**How to screen crystals that contain selenium for a target effective electron mass**

Using PBE+D4 in CP2K, we will calculate the effective electron mass of 9 crystals that contain selenium one by one until we find one at 0.182 mₑ, allowing a deviation of 0.007 mₑ.

Earlier calculations give the band gap of each candidate, listed in the table below.

| candidate | band gap (eV) |
|---|---|
| Cd4SeS3 (P-43m) | 0.887 |
| Bi2SeO2 (I4/mmm) | 0.496 |
| Zn2HgSe2S (I-4m2) | 0.389 |
| Mg3CdSe2S2 (Cm) | 2.230 |
| Na4SrSe2F2 (P4/mmm) | 1.232 |
| Li2CdSiSe4 (I-4) | 2.402 |
| In2SeS (P-3m1) | 0.494 |
| Al2Se3 (R3) | 1.089 |
| Se2S (C2) | 0.834 |

Since earlier results for crystals that contain selenium show that a larger band gap mostly comes with a larger effective electron mass, the band gap gives us a hint about where to look.

To start, we calculate In2SeS and obtain 0.093 mₑ. This is too low, so a crystal with a larger band gap is taken next: Al2Se3, with 1.089 eV. It gives 0.184 mₑ. This is the crystal we were looking for, so the search is finished.